At which share of Pt replaced by Pd does the lattice parameter c of PtS (P4_2/mmc) reach 6.172 Å, within 0.003 Å? Calculations with r2SCAN+rVV10 in VASP 6.6.1 answer this. Runs are available only at 0, 25, 50, 75 and 100 %.

The first run, at 25 %, gives 6.137 Å.

The value is below the target. To find the direction, a second run is made at 50 %, giving 6.153 Å.

A linear estimate from the last two results puts the target near 80 %. The closest setting is 75 %, which gives 6.164 Å.

A linear estimate points to roughly 93 %, so the next run is at the nearest setting, 100 %. It gives 6.173 Å.

The target of 6.172 Å is met within the tolerance, and the search is complete.